### Locating the biaxial strain in the (001) plane at which WMoN2 (Cc) reaches a set volume per atom

The task is to find the biaxial strain in the (001) plane that puts the volume per atom of WMoN2 (Cc) at 9.550 Å³, with a tolerance of 0.020 Å³. We calculate with PBEsol, using VASP. The available settings are -3, -2, -1 and 0 %. There are no runs at any other setting.

Starting point: 0 %, which gives 9.937 Å³. We know that stretching a crystal usually gives it more volume. With the current value too high, that points to -2 %, and the run there gives 9.677 Å³.

A linear estimate from the last two runs gives about -3.0 %. The closest available setting is -3 %, and it gives 9.557 Å³. That is within the tolerance, so the search stops here.